At which strain along [100] under uniaxial stress does the uniaxial stress of AlBP2 (P-4m2) attain 3.1 GPa, within a tolerance of 0.3 GPa? This question is addressed by PET-OMAD-S calculations in UPET. The available runs are restricted to settings of -2, -1, +1 and +2 %.

A first calculation is made at -2 %, giving -3.7 GPa. The value obtained so far is too low. Since more stretching needs more tensile stress, the next run used +1 %, which gave 1.6 GPa. A straight line through the last two runs reaches the target at approximately +1.8 %. The nearest available setting, +2 %, gives 3.2 GPa. This value lies within the tolerance, and the search therefore ends after three runs.